# Which biaxial strain in the (100) plane gives BaCaTi2O6 (Pmm2) the wanted volume per atom

This exercise finds the biaxial strain in the (100) plane giving BaCaTi2O6 (Pmm2) a volume per atom of 11.69 Å³, within 0.04 Å³. All runs are PBEsol calculations in the unnamed plane-wave code. The choice of settings is limited to -2.4, -1.2, 0, +1.2 and +2.4 %.

The search begins at 0 %, with a result of 12.08 Å³. It is known that stretching a crystal usually gives it more volume. The value so far is too high, so the next run uses −2.4 %, with a result of 11.69 Å³. The value is close enough to the target, so the search ends after two runs.